The aim is to find the strain along [11-20] under uniaxial stress at which the minimum direct gap of MgZnSe2 (P3m1) reaches 1.53 eV, within 0.01 eV. This is determined by calculations with PBE in VASP 6.6.1. Calculations are available only at the following settings: 0, +0.75, +1.5 and +2.25 %.

The search begins at 0 %, where the result is 1.55 eV. At the extreme setting used first, the computed value is too high. The remaining settings lie on a single side, and +1.5 % is taken next. It gives 1.49 eV. From the last two points, a linear estimate puts the target at roughly +0.50 %. Using +0.75 %, the nearest available setting, the calculation gives 1.52 eV. The target is met at +0.75 %, where the value is 1.52 eV. This concludes the search after three runs.